The question was what biaxial strain in the (0001) plane brings the strain normal to the plane of RuAsO3 (R3m) to 1.15 %, give or take 0.30 %. I searched for the answer with LDA in VASP. Runs are possible only at -1.6, -0.8, +0.8 and +1.6 %.

The first calculation was at +1.6 %. It came out at -2.50 %.

The last result was too low, and since a crystal that is stretched in a plane usually gets thinner across it, -0.8 % was the sensible next setting. That run gave 1.34 %.

With 1.34 % at -0.8 %, the target of 1.15 % is met. Altogether that was two runs.